## Searching among crystals that contain lead for a given band gap

The task is to find, among 11 crystals that contain lead, a crystal whose band gap is 1.7 eV to within 0.1 eV. Each candidate is calculated in turn with PBE, using the unnamed plane-wave code.

The table below lists the formation energy of every candidate, taken from earlier calculations.

| candidate | formation energy (eV/atom) |
|---|---|
| Ti2CdPb (I4/mmm) | 0.04 |
| Li7Pb2 (Cmmm) | -0.32 |
| TlPt5Pb (P4/mmm) | 0.02 |
| Pb2SeS (P4mm) | -0.55 |
| ZrHfPb2O6 (Fm-3m) | -2.45 |
| Sn2Pb2Se3S (I4/mmm) | -0.49 |
| InTlPb2I6 (Amm2) | -0.74 |
| InPt5Pb (P4/mmm) | -0.19 |
| SrZr3Pb2O9 (P4/mmm) | -2.70 |
| Ti2SiPbO6 (P4/mmm) | -2.01 |
| SrZr2PbO6 (P4/mmm) | -2.83 |

The choice of candidates is guided by earlier results for crystals that contain lead, in which a higher formation energy mostly comes with a smaller band gap.

Our first choice is ZrHfPb2O6. Its band gap is 2.4 eV.

Too high. A crystal with a higher formation energy should bring us closer, so we try Ti2SiPbO6 with -2.01 eV/atom, which gives 1.7 eV.

With this result the search is over, because this crystal is the one being sought.